**Data on TaS2 (single layer): minimum optical phonon frequency versus biaxial strain in its plane**

At which biaxial strain in its plane does the minimum optical phonon frequency of TaS2 (single layer) come to 217.05 cm⁻¹, within 1.00 cm⁻¹? The question was answered with PBEsol calculations carried out in Quantum ESPRESSO 7.5. Runs are available at 0, +0.75, +1.5 and +3 % and at no other settings, which means the setting in question can only be one of these.

At 0 %, the first value obtained is 225.48 cm⁻¹.

With the first run placed at an extreme setting and its result too high, the remaining choices all lay on one side of it. The search therefore continued with +1.5 %, and the result there was 217.65 cm⁻¹.

The result is within the tolerance of the target, which concludes the search.